### Setting the density of PdPt3Se8 (R-3) by means of biaxial strain in the (0001) plane

The target is a density of 9.152 g/cm³ for PdPt3Se8 (R-3), with a tolerance of 0.006 g/cm³. The setting varied is the biaxial strain in the (0001) plane. Each run uses GFN1-xTB in tblite. Calculations are available only at 0, +0.8, +1.6 and +2.4 %.

The first run is at +0.8 %. It gives 9.191 g/cm³. A result that is too high calls for a change of setting. The change is chosen because stretching a crystal usually lowers its density. +1.6 % is taken next. It yields 9.150 g/cm³. The target of 9.152 g/cm³ is reached within the tolerance. The search ends after two runs.